**Finding the biaxial strain in the (001) plane that gives Ba2ZrTiO6 (P4/mmm) the wanted mean nearest-neighbour distance**

Target: a mean nearest-neighbour distance of 2.180 Å for Ba2ZrTiO6 (P4/mmm), within 0.002 Å, to be reached by adjusting the biaxial strain in the (001) plane. Runs use PBE in Quantum ESPRESSO 7.5. Calculations are available at -2.25, -1.5, -0.75 and 0 % and at no other settings.

At -0.75 % the result is 2.194 Å. Stretching a crystal usually moves its atoms apart. With the current value too high, that points to -1.5 %, which gives 2.184 Å. The last change moved toward the target without reaching it, so -2.25 % is next and gives 2.173 Å. Search ends without a match. 2.180 Å lies between the results of the neighbours -2.25 % and -1.5 %, yet both miss the tolerance. -1.5 % comes closest at 2.184 Å, and linear interpolation puts the target near -1.77 %.